A target work function for CoSi (P2_13) and the thickness of a film with (001) faces that yields it

The work function of CoSi (P2_13) depends on the thickness of a film with (001) faces. We look for the thickness of a film with (001) faces that gives 4.398 eV, within 0.002 eV. For this we run revPBE calculations in GPAW. The structures used here come from an earlier relaxation with PBE. The calculations can be done only at 4.4, 6.6, 8.9 and 11.1 Å.

We begin with 8.9 Å. This gives 4.405 eV. We are above the target. With one run, the trend is unknown. The next run is at 4.4 Å and gives 4.505 eV. The result drifted from the target. So we turn around and run at 11.1 Å. It gives 4.399 eV. The value lies within the tolerance. We stop after three runs.